# Matching a target density within a set of crystals of two elements

The task is to pick, from 13 crystals of two elements, a crystal whose density is 12.3 g/cm³, within 0.5 g/cm³. The density is computed with rev-vdW-DF2 in VASP, one candidate after another. Here is the mean atomic mass of every candidate, which is already available.

```
candidate,structure,mean atomic mass (u)
Pt2Ge,I4/mmm,154
TaAs,WC type,128
HS,P4_12_12,17
Sb2S3,C2/m,68
CuSe,zinc blende,71
BSe,P-3m1,45
CO,P2_13,14
BS,P-3m1,21
MnI2,CdI2 type,103
Ga4As,P-43m,71
TiSe5,Cmcm,74
MoH6,Im-3m,15
IrRu2,CdI2 type,131
```

Earlier results for crystals of two elements suggest that a higher mean atomic mass usually goes with a higher density, and we use that to guide the choice.

Starting with Sb2S3, the calculated density is 4.6 g/cm³. This is too low. Going to a higher mean atomic mass leads to IrRu2, at 131 u, which gives 15.8 g/cm³. A linear estimate based on the last two results points to a mean atomic mass of around 111 u. I took MnI2, whose mean atomic mass of 103 u is closest, and got 5.2 g/cm³. The linear estimate from the last two results is a mean atomic mass of roughly 122 u. TaAs, with 128 u, is the closest of those left, and its result is 12.2 g/cm³. So this is the one, and the search ends after four runs.